## Matching a wanted formation energy across crystals that contain hafnium

Which of 11 crystals that contain hafnium has a formation energy of -3.0176 eV/atom within 0.0700 eV/atom? Formation energy is calculated one candidate at a time with WC in SIESTA 5.4.2.

From previous calculations, the candidates have the following mean nearest-neighbour distances:

<table>
<tr><th>candidate</th><th>structure</th><th>mean nearest-neighbour distance (Å)</th></tr>
<tr><td>HfTiO4</td><td>Cmmm</td><td>1.9847</td></tr>
<tr><td>Hf2ZnCdO6</td><td>R3</td><td>2.0529</td></tr>
<tr><td>Zr2HfNbS8</td><td>C222</td><td>2.4806</td></tr>
<tr><td>Hf2SiGeO8</td><td>I-4</td><td>1.7980</td></tr>
<tr><td>HfNbN2</td><td>P-6m2</td><td>2.2196</td></tr>
<tr><td>Zr2HfN3</td><td>P2_1/m</td><td>2.2488</td></tr>
<tr><td>SrHfTiPbO6</td><td>F-43m</td><td>2.1422</td></tr>
<tr><td>ZrHf2TaN4</td><td>I-4m2</td><td>2.2342</td></tr>
<tr><td>Hf3Nb2MoN6</td><td>P-3m1</td><td>2.2118</td></tr>
<tr><td>Zr2HfTiO8</td><td>C222</td><td>2.0080</td></tr>
<tr><td>Zr2HfTiS6O2</td><td>C2</td><td>2.2072</td></tr>
</table>

Earlier results for crystals that contain hafnium show that a larger mean nearest-neighbour distance mostly goes with a higher formation energy. This guides the choice of candidates.

Candidate 1 is Hf3Nb2MoN6, with a formation energy of -1.6598 eV/atom. Above the target, so a smaller mean nearest-neighbour distance is tried next. Hf2SiGeO8, at 1.7980 Å, gives -2.9741 eV/atom. This crystal is the one looked for, and the search ends here.